**The pressure that brings Mg2C3 (Pnnm) to the wanted density**

You want to know what pressure brings the density of Mg2C3 (Pnnm) to 2.26 g/cm³, give or take 0.01 g/cm³. I find out with r2SCAN in VASP 6.6.1. Keep in mind that the setup allows 0, 3, 6 and 12 GPa and nothing else.

At 3 GPa, the first run comes out at 2.32 g/cm³. At this point the result is too high, and pressure raises the density. That points to 0 GPa, and the run there gives 2.25 g/cm³. It falls within the tolerance, which ends the search after two runs.